### Search over the strain along [1-100] under uniaxial stress for a target volume per atom of Ga2TeSe (R3m)

For Ga2TeSe (R3m), the strain along [1-100] under uniaxial stress giving a volume per atom of 27.498 Å³ (within 0.010 Å³) is determined by a series of PBE+D3(BJ) runs in the unnamed code. No settings other than 0, +0.75, +1.5 and +2.25 % were considered in the runs.

A first run at 0 % gives 27.205 Å³. The result is too low, and stretching a crystal usually gives it more volume. The next setting is therefore +1.5 %, for which 27.404 Å³ is obtained.

A linear estimate from the last two runs places the target at about +2.21 %, so the nearest available setting, +2.25 %, is used. It gives 27.501 Å³. With this, the tolerance is satisfied. In total, three runs were made.